Screening crystals that contain indium for a specified mean nearest-neighbour distance

Exercise: which of 9 crystals that contain indium has a mean nearest-neighbour distance of 2.103 Å, within 0.040 Å? The mean nearest-neighbour distance is calculated with PET-MAD-S 1.6 in UPET 0.3.1, one candidate at a time. For each candidate, the mean atomic mass is given:

| candidate | mean atomic mass (u) |
|---|---|
| InSn3 (Cu3Au type) | 118 |
| YScAlInN4 (Cm) | 41 |
| In3BAs2P2 (Cm) | 71 |
| InAuSn2 (P4/mmm) | 137 |
| In2O3 (Pbca) | 56 |
| In5As4P (Imm2) | 90 |
| YSc4AlIn2N8 (C2/m) | 40 |
| InCd2SbS4Br2 (Cm) | 75 |
| Sc4InN5 (C2/m) | 36 |

Earlier results for crystals that contain indium show mean atomic mass and mean nearest-neighbour distance mostly rising together: a higher mean atomic mass, a larger mean nearest-neighbour distance. The next candidate is chosen accordingly.

First, In5As4P. Its mean nearest-neighbour distance comes out as 2.609 Å. This is too high, so a crystal with a lower mean atomic mass comes next: In2O3, with a mean atomic mass of 56 u. It gives 2.126 Å. The search ends at In2O3, which gives 2.126 Å, after two runs.